Calculations with VASP at the optB88-vdW level were carried out candidate by candidate to find which of 9 crystals with the half-Heusler structure has a maximum zone-centre phonon frequency without LO shift of 252.33 cm⁻¹ within 2.00 cm⁻¹.

Earlier calculations provide the mean nearest-neighbour distance for every candidate, as summarized below.

```
candidate  mean nearest-neighbour distance (Å)
TaNiSi                                    2.46
HfAlAu                                    2.71
HfAlPd                                    2.68
ZrPtSi                                    2.66
TiPtSi                                    2.56
HfPtSi                                    2.64
HfAlCu                                    2.59
NbNiSi                                    2.46
LiSnBi                                    3.16
```

Earlier results for crystals with the half-Heusler structure show that those with a larger mean nearest-neighbour distance mostly have a lower maximum zone-centre phonon frequency without LO shift. This guides the choice among the candidates.

The first candidate is HfAlCu, with a calculated maximum zone-centre phonon frequency without LO shift of 282.60 cm⁻¹.

As the result is too high, HfAlAu was taken next because of its larger mean nearest-neighbour distance, 2.71 Å, and it gives 247.64 cm⁻¹.

On a linear estimate from the two most recent results, the target corresponds to a mean nearest-neighbour distance near 2.69 Å. The closest remaining candidate is HfAlPd, at 2.68 Å. Its result is 234.19 cm⁻¹.

Contrary to the rule of thumb, the result for HfAlPd moved away from the target, which shows that the mean nearest-neighbour distance alone does not determine the outcome. Since the result falls short of the target, we moved to a smaller mean nearest-neighbour distance and calculated HfPtSi (2.64 Å), obtaining 251.24 cm⁻¹.

With this result, the search has found the crystal it was looking for, after four runs.